The aim here is to find the biaxial strain in the (010) plane at which PdPt3Si2 (Amm2) has an in-plane stress of 1.80 GPa, within 0.40 GPa. The in-plane stress was calculated with PBEsol in VASP. Runs could be performed only at -2, -1, +1 and +2 %.

Starting at +2 %, we obtain 2.73 GPa. Our value is too high. We know that more stretching needs more tensile stress, so the next setting to try is −1 %, and it yields −1.98 GPa. Fitting a straight line to the last two points gives an estimate of about +1.4 %. The next run is at the nearest available setting, +1 %, and gives 1.61 GPa. The result falls within the tolerance, which completes the search after three runs.